The question was which of 10 crystals of space group Cm has a bulk modulus of 60.37 GPa, within 3.00 GPa. The bulk modulus was calculated with PBEsol in the unnamed plane-wave code, for one candidate at a time. Listed below is the volume per atom of each candidate, taken from earlier calculations.

| candidate | volume per atom (Å³) |
|---|---|
| TaNbSb2 | 20.67 |
| ZnHg3Te2Se2 | 29.81 |
| MgZn4CdO6 | 12.43 |
| Cs2LiGaH5F | 16.10 |
| ZnBe2CdTeSe3 | 21.98 |
| Zn3Ga3SbAs2S3 | 21.98 |
| Ti4Al3Si5 | 14.57 |
| CaMg5Se6 | 27.41 |
| CdHgS2 | 25.03 |
| YScAlGaN4 | 11.38 |

Among crystals of space group Cm, earlier results indicate that the bulk modulus is mostly lower where the volume per atom is larger. This served as a guide in the search.

The first calculation was done for ZnHg3Te2Se2 and gave a bulk modulus of 48.03 GPa. Too low a result was obtained, and the next candidate, CaMg5Se6, was picked for its smaller volume per atom of 27.41 Å³. Its result is 44.70 GPa. The rule of thumb did not hold for CaMg5Se6: its result lies further from the target. So more than the volume per atom counts, and further candidates were calculated. To bring the result up, CdHgS2 was taken next, as its volume per atom of 25.03 Å³ is smaller. It gave 60.80 GPa. With this value the target of 60.37 GPa is reached within the tolerance, and this crystal was taken as the answer after three runs.